In this example, the share of Br replaced by Cl is sought at which the Debye temperature of CuBr (zinc blende) reaches 193.17 K, within 0.10 K. The question is answered by calculations with PBEsol in VASP. Runs are restricted to a fixed set of settings, namely 0, 25, 50, 75 and 100 %.

To begin with, a calculation is made at 25 %. It gives 182.03 K. The result is too low, but with only one run it is not known which way the setting should be changed. A second run is therefore made at 0 %, and 180.87 K is obtained. The last step went in the wrong direction, so the next run is made on the other side, at 75 %. It gives 193.24 K. The difference from the target, 193.17 K, is now within the tolerance, so the search can be ended.